The task is to find the biaxial strain in the (001) plane at which SrCu2Sb2 (P4/nmm) has a strain normal to the plane of −1.0 %, to within 0.1 %. The calculations use PBEsol in VASP 6.6.1. The runs were limited to -1, -0.5, +0.5 and +1 %, and any answer has to be chosen from among these settings.

The first run, at −1 %, gives 1.1 %. Because a crystal that is stretched in a plane usually gets thinner across it, a result that is too high tells us which side to search on. The next run uses −0.5 % and gives 0.5 %.

Since the last step helped but fell short, we move further, to +0.5 %, where the value is −0.5 %. A straight line through the last two runs reaches the target at about +1.00 %. The nearest available setting is +1 %, which gives −1.0 %. The value is within the tolerance, which completes the search after four runs.